At which biaxial strain in the (001) plane does the volume per atom of ZrTaC2 (P4/mmm) come to 12.357 Å³, within 0.030 Å³? I answered this with PET-MAD-S 1.6 calculations in UPET 0.3.1. The settings are limited to -1.6, -0.8, 0, +0.8 and +1.6 %, so any run has to use one of them.

I began with a run at +0.8 % and got 12.186 Å³. The value so far is too low. Since stretching a crystal usually gives it more volume, I moved to +1.6 %, which gave 12.354 Å³. Since this lies within the tolerance, no further runs were needed. The search took two runs in total.